The task here is to find the biaxial strain in the (001) plane at which AlGa3In2As6 (Cm) has a density of 4.96 g/cm³, allowing 0.02 g/cm³ either way. The calculations use r2SCAN in VASP 6.6.1. The settings at which I am able to carry out runs are -2.4, -1.2, 0, +1.2 and +2.4 %.

The first run, at -2.4 %, gives 5.36 g/cm³. My result is too high at this point. Since stretching a crystal usually lowers its density, the next setting should be -1.2 %. It gives 5.26 g/cm³. A straight line through the last two runs reaches the target at about +2.4 %. The nearest setting available is +2.4 %, which gives 4.97 g/cm³. That is close enough to the target of 4.96 g/cm³, and I stop after three runs.